Which biaxial strain in the (111) plane brings the volume per atom of C (diamond) to 5.677 Å³? We accept results within 0.010 Å³. Each run is done with CP2K at the PBE level. The list of possible settings is fixed: -1, -0.5, 0, +0.5 and +1 %. Runs at other settings are not possible.

We start at +0.5 %. The result is 5.766 Å³. The search stands at a value that is too high. It is known that stretching a crystal usually gives it more volume. Following that, the next setting is 0 %. It gives 5.711 Å³.

From a linear estimate, the target lies at about -0.31 %. We pick -0.5 %, the nearest available setting, and get 5.657 Å³. None of the available settings hits the target of 5.677 Å³. It sits between the results for the adjacent settings -0.5 % and 0 %. Both are outside the tolerance. Of the two, -0.5 % is closer, with 5.657 Å³. Linear interpolation reaches the target at about -0.31 %.